Target: a mean nearest-neighbour distance of 2.556 Å for In3AsP2 (P4mm), within 0.006 Å. Setting varied: share of In replaced by Ga. Each run is calculated with PET-OMAD-S in UPET 0.3.1. Runs are available only at the following settings: 0, 33.3, 66.7 and 100 %.

The first run, at 66.7 %, gives 2.493 Å.

This is too low, and one run does not show which way to go. A second run at 100 % gives 2.460 Å.

Drawing a straight line through the last two results puts the target near 3 %. The next run uses 0 % and gives 2.583 Å.

A straight line through the last two runs reaches the target at about 22 %. The nearest available setting is 33.3 %, which gives 2.554 Å.

With this result inside the tolerance, the workflow finishes after four runs.

All runs from the steps above are collected in the following table in chronological order.

| share replaced (%) | mean nearest-neighbour distance (Å) |
|---|---|
| 66.7 | 2.493 |
| 100 | 2.460 |
| 0 | 2.583 |
| 33.3 | 2.554 |